Finding the thickness of a film with (11-20) faces that gives WMoN2 (P3m1) a target work function

At what thickness of a film with (11-20) faces does WMoN2 (P3m1) reach a work function of 3.928 eV, to within 0.007 eV? Calculations with PBE in SIESTA 5.4.2 can settle this. The crystal structures were relaxed beforehand with LDA, not with the method used for these values. For this one, runs can be done at 4.3, 5.8, 7.2 and 8.7 Å and nowhere in between.

A first calculation at 4.3 Å comes out at 3.361 eV. The first run already used the setting at the end of the range, and the value came out too low. That leaves only the settings on one side to try, so the next run was 5.8 Å. It gave 3.912 eV. The last step helped but fell short, so the next run goes further, to 8.7 Å. The result is 3.953 eV. Since 5.8 Å and 8.7 Å bracket the target, I tried 7.2 Å, which lies between them. That gives 3.929 eV. That meets the target within the tolerance, and the search ends here.